The task is to identify, among 10 crystals that contain antimony, a crystal whose band gap equals 1.063 eV within 0.060 eV. Calculations are performed with AM05 in Quantum ESPRESSO for one candidate at a time. All calculations start from crystal structures that had been relaxed beforehand with PBE.

Already available for every candidate is the mean atomic mass, listed in the following table.

| candidate | structure | mean atomic mass (u) |
|---|---|---|
| Li2NbSbO6 | Amm2 | 32.45 |
| BaPbBiSbS6 | Cm | 86.76 |
| PbSb2O6 | P-31m | 60.75 |
| Al3Ga2Sb4As | Imm2 | 78.24 |
| In3Sb2P | I4/mmm | 103.16 |
| InSb | zinc blende | 118.29 |
| BaLaBi2Sb2 | Cm | 156.29 |
| Al3In2Sb4As | Imm2 | 87.25 |
| LaLu2SbO6 | R32 | 70.66 |
| Ba2BiSbS6 | C2/m | 79.78 |

Among crystals that contain antimony, a higher mean atomic mass has in earlier results mostly gone together with a smaller band gap. The search uses this to decide which candidate to try.

1. For InSb, with which the search opens, the result is 0.000 eV.
2. The result is below the target, so we continue with LaLu2SbO6, a candidate with a lower mean atomic mass (70.66 u), and obtain 1.046 eV.

That agrees with the target of 1.063 eV closely enough, so this is the crystal in question, and the search stops.